The question was at which pressure the volume per atom of AgIrW2 (Pmm2) would come to 15.35 Å³, with a tolerance of 0.03 Å³. Calculations with PBE in Quantum ESPRESSO 7.5 were used to answer it. Only the settings 0, 3, 6 and 12 GPa were accessible to the calculations.

A first run was made at 12 GPa. It gave 15.04 Å³. Because pressure lowers the volume per atom, a value that was too low pointed towards 3 GPa. The run at 3 GPa gave 15.50 Å³. From the last two runs, a linear estimate placed the target near 5.9 GPa. We used the closest available setting, 6 GPa, and obtained 15.34 Å³. This was within the tolerance, and the search ended there.